# Finding the volume per atom that brings Au (bcc) to a chosen pressure

At which volume per atom does the pressure of Au (bcc) reach -4 GPa, within 1 GPa? Calculations with HSE06 in the unnamed code answer this. We can compute the crystal only at 17.115, 17.479, 17.528, 17.603, 18.207 and 18.935 Å³.

At 17.115 Å³, the calculation returns 5 GPa. The current value is too high. It is known that a smaller volume means a higher pressure, so the search shifts to 17.528 Å³ and finds 0 GPa. Fitting a straight line to the last two runs, we expect the target at about 17.858 Å³. The run at 17.603 Å³, the nearest setting, returns -1 GPa. That step helped but fell short, and the next run goes further, to 18.935 Å³, yielding -8 GPa. A straight line through the last two runs reaches the target at about 18.174 Å³. The nearest available setting is 18.207 Å³, and it gives -4 GPa. This result lies close enough to the target of -4 GPa, and the search ends after five runs.

The table that follows brings the runs together in the order in which we performed them.

```
volume per atom (Å³)  pressure (GPa)
17.115                             5
17.528                             0
17.603                            -1
18.935                            -8
18.207                            -4
```